The task is to find one of 12 crystals that contain vanadium whose quasiparticle mass enhancement is 1.628, within 0.020. The quasiparticle mass enhancement is obtained from calculations with PBEsol+DMFT in w2dynamics, made for a single candidate at a time. All structures had first been relaxed with r2SCAN, and the present calculations were carried out on these relaxed structures. The DMFT results are for the paramagnetic state at 600 K.

Previous calculations have already established the maximum lasting d-shell moment of the candidates, and these values are listed here.

| candidate | structure | max. lasting moment of a d shell (μB) |
|---|---|---|
| CaVO3 | Pnma | 0.429 |
| ZrTaVSi6 | P2 | 0.168 |
| TiVAs | P4/nmm | 0.264 |
| VIrO4 | Cmmm | 1.692 |
| Ca3V2O7 | I4/mmm | 0.393 |
| Ta2VC3 | P-3m1 | 0.207 |
| V3GaCo4 | I4/mmm | 0.675 |
| Ti3VS8 | Immm | 0.833 |
| VGaS2 | R-3m | 0.387 |
| VW2Si6 | Fmmm | 0.212 |
| VW3N5 | Cm | 0.524 |
| VCu3 | P4/mmm | 0.477 |

The candidates are chosen with a rule drawn from earlier results for crystals that contain vanadium, in which those with a larger maximum lasting d-shell moment have mostly shown a larger quasiparticle mass enhancement.

1. We begin with CaVO3, for which the calculation gives 1.692.
2. As the last result is too high, we move to VGaS2, whose maximum lasting d-shell moment is smaller at 0.387 μB, and obtain 1.343.
3. The value is below the target, and the next candidate is therefore Ca3V2O7, whose maximum lasting d-shell moment of 0.393 μB is larger. Its result is 1.624.

This is the crystal that was sought, and the search ends here.